**Screening films with (100) faces for a specified minimum direct gap**

This section searches 8 films with (100) faces for a minimum direct gap of 1.248 eV, with a tolerance of 0.050 eV. We compute the minimum direct gap of one candidate after another with HSE06 in VASP 6.6.1.

For each candidate, the mean nearest-neighbour distance is already known from previous calculations. The table collects these values.

| candidate | crystal structure | film | mean nearest-neighbour distance (Å) |
|---|---|---|---|
| Ga2In3P5(100) | I-4m2 | 6.0 Å | 2.4459 |
| InAlN2(100) | Pna2_1 | 8.6 Å | 1.8869 |
| SrZnAsF(100) | P4/nmm | 8.1 Å | 2.4381 |
| K2S3(100) | Cmc2_1 | 7.2 Å | 2.4878 |
| Ta2ZnO6(100) | P4_2/mnm | 4.7 Å | 1.8676 |
| Al2AsP(100) | Pmn2_1 | 9.8 Å | 2.3599 |
| TaNO(100) | P2_1/c | 14.7 Å | 1.9911 |
| CdAg2SiTe4(100) | I-42m | 9.4 Å | 2.5939 |

The choice of the next candidate follows a trend seen in earlier results for films with (100) faces: a larger mean nearest-neighbour distance mostly comes with a smaller minimum direct gap. We take SrZnAsF(100) first and obtain a minimum direct gap of 1.639 eV. The value lies above the target. We therefore choose K2S3(100), with a larger mean nearest-neighbour distance of 2.4878 Å, and obtain 2.819 eV. Contrary to the rule of thumb, K2S3(100) takes us further from the target. The mean nearest-neighbour distance alone does not decide the outcome, and the search goes on. We are above the target and move to CdAg2SiTe4(100), whose mean nearest-neighbour distance of 2.5939 Å is larger. This gives 1.224 eV. The crystal therefore satisfies the condition, and the search stops here.